The search looks among 12 crystals that contain sulfur for one with a volume per atom of 13.97 Å³, within 0.30 Å³. Candidates are calculated one by one with LDA in GPAW.

The candidates and their known mean atomic masses are:

| candidate | mean atomic mass (u) |
|---|---|
| MoTeS (P-3m1) | 85 |
| Mg3ZnS4 (P4/mmm) | 33 |
| ZnCdSeS (P3m1) | 72 |
| TiSnS4 (P-3m1) | 49 |
| SnS (rock salt) | 75 |
| GaAgSeS (R3m) | 72 |
| RbLaS2 (R-3m) | 72 |
| TlBiS2 (R-3m) | 119 |
| CuS (zinc blende) | 48 |
| MgHgS2 (P3m1) | 72 |
| CaTiSO2 (P4/mmm) | 30 |
| NbS2 (P6_3/mmc) | 52 |

For crystals that contain sulfur, earlier results link the mean atomic mass to the volume per atom: where the mean atomic mass is higher, the volume per atom is mostly larger. The choice of candidates follows this.

Mg3ZnS4 comes first and gives a volume per atom of 16.48 Å³. The target lies below this value, so CaTiSO2, at a lower mean atomic mass of 30 u, is calculated next: 14.11 Å³. This crystal satisfies the target, and no further candidates are needed.